# Searching among crystals that contain germanium for a chosen effective hole mass

Which of 13 crystals that contain germanium reaches an effective hole mass of 1.91 mₑ, within 0.07 mₑ? We compute candidates one by one using PBEsol in VASP. Earlier calculations supply the minimum direct gap of the candidates. They appear in the following table.

```
candidate,structure,minimum direct gap (eV)
GeSnO4,P-42_1m,0.951
KLaGeO4,P4/nmm,2.025
CdGeH2O4,Pm,1.474
Ca3HfGeO7,I4mm,3.339
CsGeI2F,Pm,0.905
TlGeI2Br,Cm,0.864
Zn2GeSnN4,Pc,0.779
Li4GeO4,Cmcm,4.218
Ti3GeO8,Pmmm,1.386
Si2GeSnSe8,P2,1.222
Si2Ge3PbN8,C2,1.437
Li2GeN2,I4/mmm,2.162
GeSnO4,I4_1md,1.044
```

The choice follows a trend from earlier results: in crystals that contain germanium, the minimum direct gap and effective hole mass mostly rise together, so a larger minimum direct gap points to a larger effective hole mass.

CsGeI2F goes first, with an effective hole mass of 0.23 mₑ. Too low. We pick Ca3HfGeO7 with a larger minimum direct gap of 3.339 eV and obtain 1.28 mₑ. We need a higher value and turn to Li4GeO4, with a larger minimum direct gap of 4.218 eV. It returns 1.91 mₑ. This crystal is the one the search looks for, so it stops here.